Here the thickness of a film with (11-20) faces serves as the setting to be tuned. The goal is a band gap of 4.56 eV for MgO (wurtzite), within 0.01 eV, as calculated with HSE06+D3(BJ) in VASP. Before these calculations, all structures were relaxed with PBEsol. Each calculation must use one of the settings 5, 6.6, 8.3 and 9.9 Å. Settings outside this list are not available.

The initial setting is 8.3 Å. It gives 4.58 eV. The value exceeds the target. A second setting, 6.6 Å, is tried to see how the result responds. It gives 4.56 eV. The result meets the target of 4.56 eV within the tolerance. No further run is needed, and the search ends after two runs.